The search covers 9 crystals that contain gallium and looks for a Young's modulus of 142 GPa, allowing 3 GPa. Candidates are calculated singly with MACE-MPA-0, using MACE 0.3.16. Each candidate's formation energy has been calculated before, and the table below summarizes these results.

| candidate | structure | formation energy (eV/atom) |
|---|---|---|
| Zn6Al3GaO12 | Cm | -2.089 |
| Ga5SbAs4 | Cm | -0.297 |
| Ga6BiSbAs4 | P-4m2 | -0.232 |
| AlGa2In3Cu6O12 | P-31m | -1.434 |
| GaIn3As4 | P3m1 | -0.260 |
| Al2Ga2AsP3 | R3m | -0.502 |
| GaInAs2 | R3m | -0.269 |
| Sc3Al3Ga2N8 | Pm | -1.255 |
| GaSb | zinc blende | -0.161 |

Earlier results for crystals that contain gallium indicate that a higher formation energy mostly goes with a lower Young's modulus, and the workflow uses this to choose among the candidates. For GaInAs2, the first crystal calculated, the Young's modulus is 60 GPa. This is too low, so the next candidate should have a lower formation energy. The choice is AlGa2In3Cu6O12, whose formation energy is -1.434 eV/atom, and it gives 119 GPa. A linear estimate based on the last two results points to a formation energy of about -1.888 eV/atom, so Zn6Al3GaO12, whose formation energy of -2.089 eV/atom is nearest among those left, is calculated next. It gives 144 GPa. The result matches the target of 142 GPa within the tolerance, so the search stops with this crystal.